## Choosing among crystals of space group I-42m that contain selenium to match a set elastic constant C33

We want to find, among 8 crystals of space group I-42m that contain selenium, one with an elastic constant C33 of 71 GPa, give or take 1 GPa. Candidates are calculated one after another with PET-MAD-S 1.6 in UPET.

The volume per atom of each candidate is already known from earlier calculations and is listed below.

```json
[
  {"candidate": "Cu2HgSiSe4", "volume per atom (Å³)": 22.6},
  {"candidate": "Cu2AgSbSe4", "volume per atom (Å³)": 24.2},
  {"candidate": "LiAlCd2Se4", "volume per atom (Å³)": 25.9},
  {"candidate": "ZrZnCu2Se4", "volume per atom (Å³)": 23.0},
  {"candidate": "HfZnCu2Se4", "volume per atom (Å³)": 22.8},
  {"candidate": "TiZnCu2Se4", "volume per atom (Å³)": 21.9},
  {"candidate": "AlCd2AgSe4", "volume per atom (Å³)": 26.6},
  {"candidate": "Ca2InAgSe4", "volume per atom (Å³)": 31.6}
]
```

In earlier work on crystals of space group I-42m that contain selenium, the elastic constant C33 has generally been lower where the volume per atom is larger, so we pick candidates with that in mind.

For AlCd2AgSe4, the first candidate, the calculated elastic constant C33 is 61 GPa.

This is below the target, so we move to a crystal with a smaller volume per atom, namely Cu2AgSbSe4 (24.2 Å³), which gives 71 GPa.

This is the crystal we were looking for, so the search ends here.